We have 10 crystals that contain rhodium and want one whose transverse speed of sound is 3.788 km/s, give or take 0.070 km/s. The transverse speed of sound is calculated with the unnamed code at the r2SCAN level, one crystal at a time. The table below lists the mean atomic mass of each candidate, which is already known.

\begin{tabular}{lrr}
\hline
candidate & structure & mean atomic mass (u) \\
\hline
LaGa3Rh & I4mm & 90.2 \\
MnInNiRh & Pmmm & 82.8 \\
Cu2AgRh & P4/mmm & 84.5 \\
V6CoRh & Pm-3 & 58.4 \\
Cu2PtRh & I4/mmm & 106.3 \\
Rh3Ru & Cu3Au type & 102.5 \\
Al2RhRu & Heusler & 64.5 \\
AgRh2Ru & P3m1 & 103.7 \\
AlCuRh2 & Pmm2 & 74.1 \\
Al4RhRu3 & Im-3m & 64.3 \\
\hline
\end{tabular}

In earlier results for crystals that contain rhodium, the mean atomic mass and the transverse speed of sound mostly move in opposite directions, with a higher mean atomic mass going with a lower transverse speed of sound. This tells us which candidate to pick.

We start with AlCuRh2, whose transverse speed of sound comes out as 3.043 km/s. Since the value is too low, we look for a lower mean atomic mass. Al4RhRu3 has 64.3 u, and its result is 3.815 km/s. That falls within the tolerance, so the search among the crystals is complete.